Finding the share of Zr replaced by Ti that gives Zr (P6/mmm) the lattice parameter a I want

The question is at which share of Zr replaced by Ti the lattice parameter a of Zr (P6/mmm) reaches 4.912 Å, within 0.003 Å, and LDA calculations in VASP are used to find it. Runs are only possible at 0, 2.78, 5.56 and 11.11 %, so the answer has to come from one of those settings.

Starting at 0 %, the calculation yields 4.926 Å. The first run used the setting at the very end of the range, and its result was too high, so the search continued with the settings on the only side left, beginning with 2.78 %. It gave 4.920 Å. A straight line through the last two runs reaches the target at about 6.5 %. The nearest available setting is 5.56 %, which gives 4.907 Å. The search ends without a match. Between 2.78 % and 5.56 %, two adjacent settings, the result passes through 4.912 Å, but neither falls within the tolerance. The nearer of the two is 5.56 %, giving 4.907 Å, and a linear estimate places the target near 4.5 %.